Which of 11 crystals that contain oxygen has a longitudinal speed of sound of 5.6 km/s, within 0.2 km/s? To answer this, the longitudinal speed of sound is calculated with PBE+D3 in SIESTA for one candidate after another.

The table below lists the volume per atom of every candidate, taken from earlier calculations.

| candidate | volume per atom (Å³) |
|---|---|
| GeO2 (P4_2/mnm) | 9.90 |
| Ba2ZnHgO4 (P4/mmm) | 18.90 |
| LiBiO3 (R-3c) | 12.58 |
| Zn3CdO4 (P3m1) | 13.24 |
| CdSnO3 (R32) | 13.48 |
| MgZnAl4O8 (F-43m) | 9.70 |
| In2Ag3BiO6 (C2/m) | 16.45 |
| SiCO4 (C222_1) | 9.89 |
| LaAlO3 (cubic perovskite) | 10.96 |
| AlGa2InO6 (R3) | 10.38 |
| LiAuO (I4/mmm) | 13.33 |

For crystals that contain oxygen, earlier results indicate that the longitudinal speed of sound is mostly lower where the volume per atom is larger. The choice of candidates follows this trend.

1. The search begins with MgZnAl4O8. Its longitudinal speed of sound is 8.8 km/s.
2. The result is above the target. We therefore move to a crystal with a larger volume per atom, namely CdSnO3 (13.48 Å³), which gives 5.5 km/s.

This crystal meets the requirement, and the search ends here.